## Dependence of the mean nearest-neighbour distance of Si8GeSn3 (Cm) on strain along [001] under uniaxial stress

The strain along [001] under uniaxial stress at which Si8GeSn3 (Cm) has a mean nearest-neighbour distance of 2.3914 Å (tolerance 0.0005 Å) is determined from a series of LDA calculations with CP2K 2026.2. Calculations are available only at -2.25, -1.5, -0.75 and 0 %.

The search begins at -2.25 % with a result of 2.3845 Å.
The result is too low. The next setting, -0.75 %, was taken on the side indicated by the fact that stretching a crystal usually moves its atoms apart. It gave 2.3914 Å.
The deviation from the target 2.3914 Å is within the tolerance, so the search stops here.